The mean nearest-neighbour distance of Ti3SnSe8 (single layer) should come to 2.5677 Å, within 0.0010 Å. The question is which biaxial strain in its plane achieves this, and PBEsol calculations in Quantum ESPRESSO settle it. The calculations could be run only at -2, -1, 0, +1 and +2 %.

The first run, at 0 %, gives 2.5624 Å.

The result is too low. Basic physics says that stretching a crystal usually moves its atoms apart. This makes +1 % the sensible next setting. It returns 2.5675 Å. The value falls within the tolerance. With two runs, the search is complete.